Search for the thickness of a film with (10-10) faces at which CdSe (wurtzite) reaches a target band gap

Sought: the thickness of a film with (10-10) faces at which CdSe (wurtzite) has a band gap of 1.702 eV, within 0.040 eV. Calculated with PBEsol in GPAW 26.7.0. Calculations can be run at 3.7, 7.5, 11.2 and 14.9 Å only.

A first run at 14.9 Å yields 0.993 eV. The result of the first run, made at an end of the range, is too low. Only settings on one side are left, and 7.5 Å comes next, giving 1.304 eV. Not far enough yet. A run further on, at 3.7 Å, yields 1.713 eV. That is close enough to the target, so the search stops here.